We search 11 crystals that contain indium for a band gap of 0.77 eV, allowing 0.08 eV either way. One candidate at a time, the band gap is calculated with MS2 in VASP 6.6.1. For each candidate, the formation energy is already known from earlier calculations. The values are collected in the following table.

| candidate | structure | formation energy (eV/atom) |
|---|---|---|
| ScAl2In2N5 | R3m | -0.8183 |
| In4AsP3 | P-43m | -0.2140 |
| GaInP2 | P-4m2 | -0.2934 |
| In3I2Br | P-6m2 | -0.4583 |
| Y2ScInN4 | I-4m2 | -1.3544 |
| ScInN2 | Pmmn | -0.9214 |
| TaNbIn2O8 | P2 | -2.4618 |
| LiIn2Ru | Heusler | -0.1976 |
| InCu6Sn | Fm-3m | 0.0018 |
| Sc3AlInN5 | Cm | -1.3879 |
| ScInN2 | R3m | -0.8095 |

For crystals that contain indium, earlier results point to an opposite trend: a higher formation energy mostly means a smaller band gap. That trend guides our choice.

First up is ScAl2In2N5. Its band gap is 1.22 eV. The result is above the target. We therefore move to a higher formation energy and try In3I2Br (-0.4583 eV/atom), which gives 0.84 eV. So this crystal is the one we were searching for, and we can stop here.